For YNbCoAu (Amm2), the pressure is to be found at which the lattice parameter c comes to 10.73 Å ± 0.03 Å. Each setting is calculated with r2SCAN in VASP. The possible settings for a run are limited to 0, 3, 6 and 12 GPa, so the answer has to be found among these values.

Starting at 0 GPa, the result is 11.15 Å. The present result is too high, and pressure usually shortens the lattice parameters. This points to 3 GPa as the next setting. There the value comes out at 10.91 Å.

The last two runs, joined by a straight line, point to roughly 5.2 GPa. The closest setting that can be used is 6 GPa, and it yields 10.72 Å. The deviation from the target is now within the tolerance. The search therefore ends after three runs.